Calculations with MACE-MPA-0 in MACE 0.3.16 were used to find the strain along [110] under uniaxial stress that brought the volume per atom of LaGa3Cu (I4mm) to 19.500 Å³, within 0.010 Å³. Settings available for the runs: -1, 0, +1 and +2 %. Nothing in between could be run.

The series began at +1 %, with a result of 19.686 Å³.

So far the result was too high. It is known that stretching a crystal usually gives it more volume. On that basis -1 % was chosen next. It gave 19.505 Å³.

That met the target within the tolerance. The search was closed after two runs.